For ZnCdO2 (Cm), which share of Zn replaced by Mn gives a volume per atom of 14.873 Å³? A result within 0.040 Å³ counts. We find out with PBE in VASP 6.6.1. Pick from 0, 33.3, 66.7 and 100 %. Those are the only settings we can run.

At 66.7 %, the first run gives 14.958 Å³.

This is above the target. One point alone shows no direction, so we add a run at 33.3 %. It gives 14.736 Å³. The settings 33.3 % and 66.7 % are neighbours, and the target of 14.873 Å³ lies between their results. Neither result is within the tolerance, though. The closest is 66.7 %, with 14.958 Å³. A straight line between the two results reaches the target at about 54 %.